## MgZnSe2 (Cm): locating the strain along [001] under uniaxial stress that yields a chosen transverse strain

For MgZnSe2 (Cm), the strain along [001] under uniaxial stress is sought at which the transverse strain equals 0.80 % to within 0.08 %. The transverse strain is calculated with PET-OMat-S using UPET 0.3.1. No settings other than -2.4, -1.2, +1.2 and +2.4 % could be computed in this series.

Starting at +1.2 %, the calculation yielded −0.37 %. Given that a crystal that is stretched in one direction usually shrinks across it, a value that is too low indicates on which side the next setting should lie. Accordingly, −1.2 % was chosen and gave 0.38 %. A linear estimate from the last two results places the target near −2.5 %. The run at −2.4 %, the closest setting available, gave 0.77 %. The target is thus met within the tolerance, and the search concludes.